Using PBEsol in VASP, I searched for the biaxial strain in the (010) plane at which Y2HSe2I (Pmm2) has a density of 5.379 g/cm³, to within 0.030 g/cm³. The available runs cover -3, -1.5, 0, +1.5 and +3 % and nothing in between.

The run at 0 % comes out at 5.505 g/cm³.

With the value too high, I used what is known from physics: stretching a crystal usually lowers its density. That pointed me to +1.5 %, and the run gave 5.362 g/cm³.

This lies close enough to the target of 5.379 g/cm³, and I stopped after two runs.

Between the runs, the interpolated setting for exactly 5.379 g/cm³ is about +1.32 %.